For TaNbV2N4 (Pmm2), I searched for the biaxial strain in the (001) plane that gives a volume per atom of 9.89 Å³, within 0.02 Å³. The runs used PBEsol in GPAW 26.7.0. At the moment the only settings I can compute are 0, +1, +2 and +3 %.

Starting at 0 %, I got 9.61 Å³. The current value is too low. The relevant fact here is that stretching a crystal usually gives it more volume. Following it, the next setting is +1 %. That run gives 9.75 Å³. Drawing a straight line through the last two points puts the target near +2.0 %. The nearest setting I can use is +2 %. It gives 9.89 Å³. That is close enough to the target of 9.89 Å³, and I stopped there.